**Picking a crystal with a given refractive index at 193 nm from crystals of three elements**

The question here is which of 9 crystals of three elements has a refractive index at 193 nm of 2.50, within 0.04. We calculate the refractive index at 193 nm for one candidate at a time with r2SCAN+rVV10 in VASP. These calculations start from structures that had already been relaxed with r2SCAN.

Here is the band gap of each candidate, taken from earlier calculations.

| candidate | structure | band gap (eV) |
|---|---|---|
| PbZrO3 | cubic perovskite | 2.8 |
| NbPbO3 | cubic perovskite | 0.0 |
| Bi2TeO6 | Cmce | 2.0 |
| AlAgO2 | R-3m | 1.8 |
| HfPbO3 | cubic perovskite | 2.9 |
| ScAgO2 | R-3m | 2.5 |
| LaSO | Cmce | 1.8 |
| LaTeO | Cmce | 0.0 |
| SnPbO3 | cubic perovskite | 2.1 |

Earlier results for crystals of three elements show that those with a larger band gap mostly have a higher refractive index at 193 nm. We use that to pick the next candidate. We start with Bi2TeO6, which gives 2.38. That is too low, so we pick a crystal with a larger band gap next: SnPbO3, whose band gap is 2.1 eV. It gives 2.13. The result for SnPbO3 went the wrong way, so the band gap alone does not decide it. We continue with the search. Since that falls short, we go for a larger band gap. PbZrO3, with a band gap of 2.8 eV, gives 2.51. So this crystal matches within the tolerance, and the search stops here.